### Candidates from crystals of the Cu3Au type for a required net spin moment per atom

The task is to pick out, from 10 crystals of the Cu3Au type, a crystal whose net spin moment per atom is 0.32 μB within 0.04 μB. Candidates are run one after another with PBEsol in PySCF.

The candidates and their densities of states near the Fermi level, known from earlier runs:

```
candidate  DOS within 0.2 eV of the Fermi level (states/eV per atom)
Fe3Si                                                            0.7
AlFe3                                                            0.5
FeNi3                                                            0.7
Fe3Ge                                                            0.7
GaFe3                                                            0.4
Fe3Sb                                                            0.8
Ni3Pt                                                            1.5
MnNi3                                                            1.0
TmAl3                                                            3.8
GdPt3                                                            0.7
```

Earlier results for crystals of the Cu3Au type show that those with a higher density of states near the Fermi level mostly have a smaller net spin moment per atom. Used this to choose the next candidate.

1. Began with GdPt3 and got 1.76 μB.
2. That is above the target. Moved to a higher density of states near the Fermi level with TmAl3, at 3.8 states/eV per atom. Result: 0.33 μB.

Match found: this is the crystal that was looked for. Search closed.